Finding the strain along [001] under uniaxial stress at which Al2AsP (P-4m2) reaches a chosen transverse strain

The question here is at which strain along [001] under uniaxial stress the transverse strain of Al2AsP (P-4m2) reaches 1.122 %, within 0.100 %. Calculations with PBE+D3(BJ) in VASP answer it. One thing to be aware of is that the setting cannot be varied freely. Runs are possible at -3, -1.5, +1.5 and +3 % and at no other values.

The first run, at +1.5 %, gives -0.470 %. The current result is too low, and a crystal that is stretched in one direction usually shrinks across it. Putting those two together, the next setting to try was -1.5 %. It gave 0.542 %. A straight line through the last two runs reaches the target at about -3.2 %. The nearest setting available is -3 %, which gives 1.078 %. This is close enough to the target of 1.122 %, and the search ends after three runs.